The question here is which of 10 films with (11-20) faces has an electron affinity of 4.3 eV, within 0.1 eV. We calculate the electron affinity one candidate at a time with RPBE in SIESTA. We took the structures as relaxed with PBE and did not relax them again.

The table below lists the band gap for each candidate, taken from earlier calculations.

\begin{tabular}{lrrr}
\hline
candidate & crystal structure & film & band gap (eV) \\
\hline
ZnSiN2(11-20) & P3m1 & 7.7 Å & 1.13 \\
In2SbAs(11-20) & R3m & 9.1 Å & 0.83 \\
Zn5Se2S3(11-20) & R3m & 5.9 Å & 2.85 \\
Mg2ZnCdS4(11-20) & P3m1 & 8.1 Å & 2.88 \\
YAlO3(11-20) & R-3c & 8.0 Å & 3.97 \\
In5As2P2N(11-20) & R3m & 8.3 Å & 0.86 \\
Ga2AsP(11-20) & R3m & 6.0 Å & 0.46 \\
MgZn4Te5(11-20) & R3m & 8.8 Å & 2.21 \\
AlGaPN(11-20) & P3m1 & 10.6 Å & 0.52 \\
Cd5Se4S(11-20) & R3m & 4.3 Å & 2.25 \\
\hline
\end{tabular}

For films with (11-20) faces, earlier results suggest that a larger band gap mostly goes with a smaller electron affinity. That tells us which candidate to try.

First up is Mg2ZnCdS4(11-20), with an electron affinity of 3.2 eV. With the value below the target, In2SbAs(11-20) is tried next for its smaller band gap of 0.83 eV. The result is 3.7 eV. This is below the target. The next crystal is Ga2AsP(11-20), whose band gap of 0.46 eV is smaller. It gives 4.5 eV. The linear estimate from the last two results is a band gap of about 0.55 eV. We take AlGaPN(11-20) (0.52 eV), the closest one left, and get 4.3 eV. So this crystal is the one we wanted, and we are done.